At which share of Al replaced by Ga does the lattice parameter c of Al3InO6 (R3) reach 13.433 Å, within 0.020 Å? Calculations with PBEsol in VASP answer this. The settings available for runs are 0, 33.3, 66.7 and 100 %, and no others.

A run at 0 % comes first. It gives 13.322 Å.

The first run sat at the edge of the available settings. Its value came out too low. All remaining candidates lie on one side, and 33.3 % is next. It yields 13.425 Å.

This falls within the tolerance of the target value, 13.433 Å. The search ends after two runs.